CaSi2 (R-3m): transverse strain against strain along [1-100] under uniaxial stress

The task is to find the strain along [1-100] under uniaxial stress for which the transverse strain of CaSi2 (R-3m) equals -0.25 %, allowing 0.05 %. Runs are done with PBEsol in Quantum ESPRESSO 7.5. The available settings are -2.4, -1.2, +1.2 and +2.4 %. No runs are possible between or beyond them.

The first calculation, at -2.4 %, comes out at 0.55 %. +1.2 % next, because the value is too high and a crystal that is stretched in one direction usually shrinks across it. Result: -0.26 %. Inside the tolerance, so search finished. Total: two runs.